This section records a search among 14 crystals of space group Pm-3m for one with a Debye temperature of 732.8 K, within 20.0 K. Each candidate was calculated in turn with PET-OMAD-S in UPET.

Values of the mean nearest-neighbour distance from earlier calculations are available for all candidates. They are listed here.

```json
[
  {"candidate": "Rb3AgBr4", "mean nearest-neighbour distance (Å)": 3.28},
  {"candidate": "Ba3PbSe4", "mean nearest-neighbour distance (Å)": 3.23},
  {"candidate": "Ca4SO3", "mean nearest-neighbour distance (Å)": 2.53},
  {"candidate": "Si4Ge3Sn", "mean nearest-neighbour distance (Å)": 2.65},
  {"candidate": "Li4BrCl3", "mean nearest-neighbour distance (Å)": 2.58},
  {"candidate": "Sc4BiSb3", "mean nearest-neighbour distance (Å)": 2.92},
  {"candidate": "Sc4Se3N", "mean nearest-neighbour distance (Å)": 2.60},
  {"candidate": "Ti3InN", "mean nearest-neighbour distance (Å)": 2.25},
  {"candidate": "Rb4ClF3", "mean nearest-neighbour distance (Å)": 2.98},
  {"candidate": "Lu3TiN4", "mean nearest-neighbour distance (Å)": 2.28},
  {"candidate": "HfTi3CN3", "mean nearest-neighbour distance (Å)": 2.16},
  {"candidate": "GaCd3N", "mean nearest-neighbour distance (Å)": 2.46},
  {"candidate": "ZrV3C4", "mean nearest-neighbour distance (Å)": 2.14},
  {"candidate": "SrPb3Te4", "mean nearest-neighbour distance (Å)": 3.25}
]
```

I relied on a trend seen in earlier results for crystals of space group Pm-3m: where the mean nearest-neighbour distance is larger, the Debye temperature mostly falls.

The first candidate is Lu3TiN4, and its Debye temperature comes out as 555.5 K. That is too low, so I turned next to a crystal with a smaller mean nearest-neighbour distance: ZrV3C4, whose mean nearest-neighbour distance is 2.14 Å. It gives 807.2 K. The linear estimate from the last two results is a mean nearest-neighbour distance of about 2.18 Å. Among the remaining crystals, HfTi3CN3 with 2.16 Å is nearest, and its result is 710.6 K. Outcome of the search: no crystal found. Judging from the results and the rule I followed, the mean nearest-neighbour distance of the wanted crystal should lie between 2.14 Å and 2.16 Å, yet no remaining candidate has a value there. Closest result: HfTi3CN3, 710.6 K.